For SiGe2Sn (P3m1), the biaxial strain in the (0001) plane is sought at which the volume per atom comes to 24.5 Å³ (within 0.1 Å³). The runs use LDA in the unnamed code. The accessible settings are limited to 0, +1, +2 and +3 %.

Starting at 0 %, the result is 24.1 Å³.

So far the value is too low, and stretching a crystal usually gives it more volume. Hence the next run uses +2 %. Result: 24.9 Å³.

A linear estimate from the last two runs gives about +1.0 %. The next run uses the nearest setting, +1 %, and gives 24.5 Å³.

This matches the target of 24.5 Å³ within the tolerance, so the search ends after three runs.